Effect of strain along [0001] under uniaxial stress on the transverse strain of Li2MgMn3O8 (R-3m)

This search finds the strain along [0001] under uniaxial stress that brings the transverse strain of Li2MgMn3O8 (R-3m) to −0.16 %, with a tolerance of 0.04 %. All runs were done with PBEsol in VASP 6.6.1. Keep in mind that the calculations are available at -2.4, -1.2, +1.2 and +2.4 % and at no other settings.

Run 1 is at −1.2 % and yields 0.21 %. The current value is too high, and a crystal that is stretched in one direction usually shrinks across it. This points to +2.4 % as the next setting. The run gives −0.35 %.

From a linear estimate through the last two points, the target should be reached at roughly +1.2 %. Running at the nearest setting, +1.2 %, gives −0.19 %. This falls inside the tolerance, so no further runs are needed. In total the search took three runs.